At which strain along [1-100] under uniaxial stress does the mean nearest-neighbour distance of CdTe (wurtzite) reach 2.7944 Å, within 0.0004 Å? Calculations with PBEsol in GPAW 26.7.0 answer this. Only -1, -0.5, 0, +0.5 and +1 % are possible as settings for the runs.

The first setting is 0 %, and it gives 2.8008 Å. So far the result is too high. It is known that stretching a crystal usually moves its atoms apart. This points to -0.5 % as the next setting, which gives 2.7976 Å. By a linear estimate from the last two runs, the target lies at about -1.00 %. The next run uses the nearest setting, -1 %, and gives 2.7944 Å. This is within the tolerance. The search is complete.